The question is at which biaxial strain in the (0001) plane the volume per atom of AlGaF6 (R-3) reaches 12.259 Å³, within 0.020 Å³. I answered it with MACE-MPA-0 calculations in MACE. Calculations can only be done at 0, +0.75, +1.5 and +2.25 %.

The first run is at +2.25 % and gives 12.425 Å³. So far the value is too high. The next setting follows from the fact that stretching a crystal usually gives it more volume, which points to +0.75 %. Its result is 12.116 Å³.

Linearly, the last two runs point to about +1.44 %. The nearest setting is +1.5 %, and the calculation there gives 12.269 Å³. This is close enough to 12.259 Å³, and the search ends after three runs.